The question is which biaxial strain in the (001) plane brings the mean nearest-neighbour distance of WMo3Te2Se3S3 (Pm) to 2.493 Å, within 0.001 Å. Calculations with PBE+D3(BJ) in VASP answer it. The set of possible settings is limited to 0, +1.5, +3 and +4.5 %.

The first run, at 0 %, gives 2.484 Å. The value so far is too low. It is known that stretching a crystal usually moves its atoms apart. This points to +1.5 %. The run there gave 2.493 Å. The value falls inside the tolerance. The search took two runs in all.